Finding the pressure that sets the volume per atom of Ti6Nb2Si7Ge (Pmmm)

The volume per atom of Ti6Nb2Si7Ge (Pmmm) should come to 15.00 Å³, give or take 0.04 Å³. We vary the pressure and compute the volume per atom with optB88-vdW in SIESTA 5.4.2. Calculations exist for 0, 2, 4 and 6 GPa and for no other settings.

At 0 GPa, the first run gives 15.49 Å³. The current value is too high, and pressure lowers the volume per atom. We therefore try 4 GPa and get 14.98 Å³. This is within the tolerance, so the search ends.